**Looking for the pressure that gives Ca2ClF3 (R3m) the wanted band gap**

We want the band gap of Ca2ClF3 (R3m) at 7.842 eV, within 0.030 eV, and need the pressure that gets us there. Method: HSE06@PBE, program: GPAW 26.7.0. Before these calculations, all structures had been relaxed with PBE. The available settings are limited to 0, 2, 4 and 6 GPa, and the answer must be sought among these.

First run at 0 GPa: 7.295 eV.

First run was at the edge of the available settings, and the value fell short. That leaves only settings on one side to try. Running 2 GPa next: 7.513 eV.

That moved toward the target but fell short, so a run further on at 4 GPa gives 7.686 eV.

From a straight line through the two latest results, the target should be near 5.8 GPa. At 6 GPa, the closest option, the result is 7.832 eV.

Close enough to 7.842 eV, so we're done.